This section shows how to search a set of 13 point defects in crystals that contain titanium for a defect formation energy of 3.275 eV, within 0.100 eV. The defect formation energy of each candidate is calculated in turn with PBE in VASP.

Before we begin, it is helpful to see the outward shift of the neighbours of each candidate. The values in the table come from earlier calculations.

```json
[
  {"candidate": "Ti2CN", "crystal structure": "Pmm2", "defect": "N vacancy, cell of 31 atoms", "mean outward shift of neighbours (Å)": 0.09},
  {"candidate": "ZrHfTiN3", "crystal structure": "P3m1", "defect": "Ti-on-Hf antisite, cell of 24 atoms", "mean outward shift of neighbours (Å)": -0.02},
  {"candidate": "ZrTiNbN3", "crystal structure": "Imm2", "defect": "N vacancy (site 1 of 3), cell of 29 atoms", "mean outward shift of neighbours (Å)": 0.06},
  {"candidate": "Ti4Si3Ge", "crystal structure": "Fmmm", "defect": "Ti vacancy (site 1 of 2), cell of 31 atoms", "mean outward shift of neighbours (Å)": -0.02},
  {"candidate": "ZrTiN", "crystal structure": "Pmn2_1", "defect": "Ti vacancy, cell of 23 atoms", "mean outward shift of neighbours (Å)": 0.08},
  {"candidate": "Ti4Al2CN", "crystal structure": "P-3m1", "defect": "N vacancy, cell of 31 atoms", "mean outward shift of neighbours (Å)": 0.06},
  {"candidate": "LiTi2SbS6", "crystal structure": "R3", "defect": "Li-on-Ti antisite (site 2 of 2), cell of 30 atoms", "mean outward shift of neighbours (Å)": 0.15},
  {"candidate": "TiGa3N4", "crystal structure": "Pm-3m", "defect": "N vacancy (next to 4 Ga and 2 Ti), cell of 31 atoms", "mean outward shift of neighbours (Å)": -0.12},
  {"candidate": "TiN", "crystal structure": "I4/mmm", "defect": "Ti vacancy, +3.6% biaxial strain in the (001) plane, cell of 31 atoms", "mean outward shift of neighbours (Å)": 0.06},
  {"candidate": "Ba2TiPbO6", "crystal structure": "Fm-3m", "defect": "Pb-on-Ba antisite, cell of 30 atoms", "mean outward shift of neighbours (Å)": 0.01},
  {"candidate": "Zr2HfTiO8", "crystal structure": "Cmm2", "defect": "Ti-on-Zr antisite (site 1 of 2), cell of 24 atoms", "mean outward shift of neighbours (Å)": -0.08},
  {"candidate": "HfTiN", "crystal structure": "Cmmm", "defect": "N vacancy (next to 4 Hf and 2 Ti), cell of 23 atoms", "mean outward shift of neighbours (Å)": 0.02},
  {"candidate": "TiNiSi2", "crystal structure": "P4/mmm", "defect": "Si vacancy, cell of 31 atoms", "mean outward shift of neighbours (Å)": -0.03}
]
```

To choose among the candidates, we can draw on earlier results for point defects in crystals that contain titanium. In these, crystals with a larger outward shift of the neighbours mostly have a higher defect formation energy. The first candidate is the N vacancy in TiGa3N4, with a calculated defect formation energy of 2.015 eV. The result falls short of the target. Following the rule of thumb, we move to a larger outward shift of the neighbours and calculate the Si vacancy in TiNiSi2, whose outward shift of the neighbours is -0.03 Å. The result is 0.677 eV. Contrary to the rule of thumb, the Si vacancy in TiNiSi2 moves the result away from the target. We should keep in mind that other factors besides the outward shift of the neighbours play a part. We are below the target, so we look for a larger outward shift of the neighbours. The choice falls on the N vacancy in Ti2CN, with 0.09 Å, which gives 2.637 eV. Assuming a straight line through the two most recent points, the target should correspond to an outward shift of the neighbours of about 0.13 Å. We therefore calculate the Li-on-Ti antisite in LiTi2SbS6, whose outward shift of the neighbours of 0.15 Å is closest, and obtain 3.291 eV. Since the value lies within the tolerance, this is the crystal we set out to find. In total the search required four runs.